The question was at which thickness of a film with (001) faces the mean nearest-neighbour distance of ZnP2 (P4_32_12) would be 2.2252 Å, with a tolerance of 0.0004 Å. It was answered by runs with PBEsol in GPAW. The available settings were limited to 4.6, 9.2, 13.8 and 18.4 Å, and no runs were made at other values.

The run at 18.4 Å came first and gave 2.2265 Å. At the outermost setting, the first run had returned a value above the target. The search continued on the one remaining side with 9.2 Å, which gave 2.2234 Å. The target lay between the results at 9.2 Å and 18.4 Å, so 13.8 Å, between the two, was tried next. It gave 2.2254 Å. This was within the tolerance, and the search ended.